## The volume per atom of crystals that contain oxygen and the search for a target value

Among 10 crystals that contain oxygen, we looked for a volume per atom of 10.75 Å³, within 0.20 Å³. The volume per atom was computed with PBEsol in Quantum ESPRESSO for one candidate at a time. Below, the candidates are listed with their known mean atomic mass.

```
candidate	structure	mean atomic mass (u)
TaSbO5	Amm2	54.67
CaMnO3	cubic perovskite	28.60
MgRe4O8	R-3m	69.01
Sc2O3	P6/mmm	27.58
NbCrO4	I4_1md	34.82
PdO	P4_2/mmc	61.21
La2ZrCoO6	P4/mmm	52.40
GaBO3	R-3c	25.71
HfSnNO	R3m	81.80
Sr2NiWO6	P4/mbm	51.38
```

We guided the choice by a trend seen in earlier results for crystals that contain oxygen. Those with a higher mean atomic mass mostly show a larger volume per atom.

1. The first calculation, for HfSnNO, gives 15.70 Å³.
2. The result exceeds the target. NbCrO4, with its lower mean atomic mass of 34.82 u, gives 10.68 Å³.

This crystal meets the target of 10.75 Å³, and the search ends.